## Crystals of two elements selected by their density

We ask which of 10 crystals of two elements has a density of 6.618 g/cm³, within 0.200 g/cm³. The density is calculated with PBEsol in VASP, one candidate at a time.

The following table gives the mean atomic mass, already available for all candidates.

```
candidate           mean atomic mass (u)
SrPb (P4/mmm)                        147
CoAg (P3m1)                           83
TiSi2 (Fddd)                          35
NbV (P4/nmm)                          72
GaFe3 (P6_3/mmc)                      59
TaNb (P4/mmm)                        137
RuSi2 (I4/mmm)                        52
SiPb (CsCl type)                     118
Zn3Sb (Cu3Au type)                    79
TiSi (P4/nmm)                         38
```

Among crystals of two elements, a higher mean atomic mass has mostly gone together with a higher density in earlier results, and the search makes use of this.

The search starts with GaFe3, whose density is found to be 8.529 g/cm³. As the value is too high, the next candidate should have a lower mean atomic mass. For TiSi2, with 35 u, the calculation gives 4.174 g/cm³. The last two results, joined by a straight line, point to a mean atomic mass of about 48 u. We take RuSi2, whose mean atomic mass of 52 u is closest, and obtain 6.719 g/cm³. The search thus ends with this crystal, which matches the target of 6.618 g/cm³ within the tolerance. In total it took three runs.